### On the biaxial strain in its plane needed for a given film height in CrBrO (single layer)

To find the biaxial strain in its plane that brings the film height of CrBrO (single layer) to 5.26 Å within 0.01 Å, runs with PBEsol in VASP are made at several settings. Runs could be performed at -3, -1.5, 0, +1.5 and +3 % and at no other settings.

To begin with, a run at +3 % gives 5.20 Å.

With the first run placed at the extreme end of the range and its result too low, the search could only move in one direction. 0 % was therefore tried next, giving 5.32 Å.

The last two runs, joined by a straight line, point to about +1.5 %. The closest available setting, +1.5 %, gives 5.26 Å.

Since this is within the tolerance of the target value, the search was complete after three runs.